We looked for the biaxial strain in the (0001) plane that brings the density of states near the Fermi level of HfTe2 (CdI2 type) to 0.26 states/eV per atom (tolerance 0.01 states/eV per atom), calculating with r2SCAN+D3(BJ) in GPAW 26.7.0. We can carry out calculations at -3.6, -2.4, -1.2 and 0 %, and at no other settings.

The run at 0 % comes out at 0.17 states/eV per atom. Starting from an extreme setting gave a value below the target. That leaves only the settings on one side, and −2.4 % comes next, at 0.24 states/eV per atom. The last two points, joined by a straight line, meet the target at about −3.1 %. We used −3.6 %, the nearest setting, which gives 0.26 states/eV per atom. That falls within the tolerance, which ends the search after three runs.